A crystal with a volume per atom of 15.202 Å³, within 0.700 Å³, was sought among 15 crystals that contain barium. The volume per atom was calculated for one candidate after another with MS-PBEl in VASP. The mean atomic mass is already known for every candidate and is listed below:

| candidate | structure | mean atomic mass (u) |
|---|---|---|
| BaAl2SnO6 | P4/mmm | 41 |
| BaZrO3 | cubic perovskite | 55 |
| BaIr2B2 | I4/mmm | 109 |
| BaFe2SnO6 | P4/mmm | 46 |
| BaSc2SnO6 | P4/mmm | 44 |
| BaRh2B2 | I4/mmm | 73 |
| BaTiO3 | P4mm | 47 |
| BaGa2SnO6 | P4/mmm | 49 |
| Ba2ZrTiO6 | P4mm | 51 |
| BaSi2 | CdI2 type | 64 |
| Ba2ZrTiO6 | P4/mmm | 51 |
| BaPt2B2 | I4/mmm | 110 |
| BaCaLi2Bi2 | P-3m1 | 102 |
| Ba2WMoO6 | Fm-3m | 65 |
| BaSrLi2Bi2 | P-3m1 | 109 |

Among crystals that contain barium, earlier results indicate that the volume per atom is mostly larger where the mean atomic mass is higher. This served as a guide in the search.

For Ba2ZrTiO6 (P4mm), the first candidate, the volume per atom came out as 14.098 Å³.

To bring the result up, BaZrO3 was taken next, as its mean atomic mass of 55 u is higher. It gave 15.093 Å³.

The search ended with BaZrO3: its value of 15.093 Å³ meets the target, after two runs.